The aim is to find the biaxial strain in the (100) plane at which B3As2P (Imm2) has a mean nearest-neighbour distance of 2.0123 Å within 0.0010 Å, using rev-vdW-DF2 calculations in CP2K. Runs are available only at 0, +0.8, +1.6 and +2.4 %.

We begin at 0 % and obtain 2.0041 Å. The result so far is too low. Since stretching a crystal usually moves its atoms apart, the next run uses +0.8 %, which gives 2.0130 Å.

The result matches the target of 2.0123 Å within the tolerance, so the search stops after two runs. The exact target of 2.0123 Å would lie near +0.737 %, judging by interpolation between runs.